## Volume per atom of AlIn3AsP3 (P3m1) as a function of strain along [0001] under uniaxial stress

For AlIn3AsP3 (P3m1), the strain along [0001] under uniaxial stress is sought that gives a volume per atom of 24.651 Å³ to within 0.020 Å³. Each setting is evaluated with PBEsol in VASP. Calculations are available only at -0.75, 0, +0.75 and +1.5 %, so the question can be answered only for these settings.

The first run, at 0 %, gives 24.743 Å³.
As the result is too high and stretching a crystal usually gives it more volume, the search moves to -0.75 %. That run gives 24.643 Å³.
In total two runs were needed, as this result falls within the tolerance.